Required pressure for a target bulk modulus in BaTiO3 (R3m)

This memo tracks a search on BaTiO3 (R3m). The pressure is varied until the bulk modulus is 123 GPa within 6 GPa. All runs use PBEsol in VASP 6.6.1. The calculations cover 0, 4, 8 and 16 GPa. No other settings are available.

Run 1 at 4 GPa gives 156 GPa. Too high. The direction is not yet known. A probe at 0 GPa gives 125 GPa. That meets the target of 123 GPa within the tolerance. No further runs are needed.